For 12 crystals that contain phosphorus, the question is which one reaches a mean nearest-neighbour distance of 2.3491 Å within 0.0200 Å. One candidate after another is calculated with SevenNet-0, using SevenNet 0.13.0. Known values of the mean atomic mass for all candidates appear in the table below.

\begin{tabular}{lrr}
\hline
candidate & structure & mean atomic mass (u) \\
\hline
AlInB4As2P4 & P-4m2 & 38.2 \\
AlGa6As5P2 & R3m & 63.0 \\
Hf2Co12P7 & P-6 & 61.0 \\
CdSnP2 & I-42d & 73.3 \\
Ca3In2P4 & Pnnm & 52.6 \\
Li2Fe2AsP & P4mm & 38.6 \\
Al2GaP3 & P3m1 & 36.1 \\
GaInP2 & P-4m2 & 61.6 \\
In4SbAs2P & P-42m & 95.2 \\
Al2PBr & Pmn2\_1 & 41.2 \\
Ga3InSb2P2 & R3m & 78.7 \\
Al2In3As2P3 & Cm & 64.1 \\
\hline
\end{tabular}

Earlier results for crystals that contain phosphorus show that those with a higher mean atomic mass mostly have a larger mean nearest-neighbour distance, and this guides the choice.

For the first candidate, Ga3InSb2P2, the mean nearest-neighbour distance comes out as 2.4962 Å.

Too high a result leads to AlGa6As5P2, a candidate with a lower mean atomic mass (63.0 u). The calculation gives 2.4363 Å.

A linear estimate puts the target at a mean atomic mass of about 40.1 u. Of the remaining crystals, Al2PBr is nearest, at 41.2 u, and it yields 2.3576 Å.

In total three runs were needed to find the crystal that was looked for.